### Search over pressure for a target density of Cu3Pt (Cu3Au type)

Wanted is the pressure at which the density of Cu3Pt (Cu3Au type) comes to 13.10 g/cm³, give or take 0.02 g/cm³. The answer comes from calculations with PET-OMAD-S in UPET. Runs are possible only at 0, 1.5, 3 and 4.5 GPa.

A first calculation at 0 GPa yields 13.00 g/cm³. So far the value is too low. It is known that pressure raises the density. This points to 3 GPa as the next setting. The result is 13.20 g/cm³. A linear estimate from the last two runs puts the target at about 1.5 GPa. The closest setting on offer is 1.5 GPa. It gives 13.10 g/cm³. This meets the target of 13.10 g/cm³. The search took three runs.